Crystals of space group R-3 with a given band gap

The search seeks, among 11 crystals of space group R-3, one with a band gap of 4.92 eV to within 0.30 eV, calculating each candidate in turn with HSE06 in the unnamed code. Earlier calculations give the following mean nearest-neighbour distances for the candidates.

```
candidate  mean nearest-neighbour distance (Å)
Y2ZnNiO6                                  1.95
La2InFeO6                                 2.10
ZrNiO3                                    2.04
MgHfF6                                    1.99
CoSnO3                                    2.03
MgZrF6                                    1.99
PdPt3Se8                                  2.51
CdPbO3                                    2.15
CoPtBr6                                   2.50
InSbF6                                    2.03
La2MgMnO6                                 2.01
```

Among crystals of space group R-3, a larger mean nearest-neighbour distance has mostly gone with a smaller band gap in earlier results. The choice of candidates follows this rule. For MgZrF6, the first candidate, the band gap comes out as 9.22 eV. The value is too high. CdPbO3 is calculated next, because its mean nearest-neighbour distance of 2.15 Å is larger. The result is 1.26 eV. The last two results, joined by a straight line, point to a mean nearest-neighbour distance near 2.08 Å. Among those left, La2InFeO6 at 2.10 Å is closest, and it gives 3.37 eV. From the last two results, a linear estimate gives a mean nearest-neighbour distance of about 2.06 Å. The closest candidate left is ZrNiO3 (2.04 Å), which gives 4.73 eV. The search ends here, as this crystal fulfils the requirement.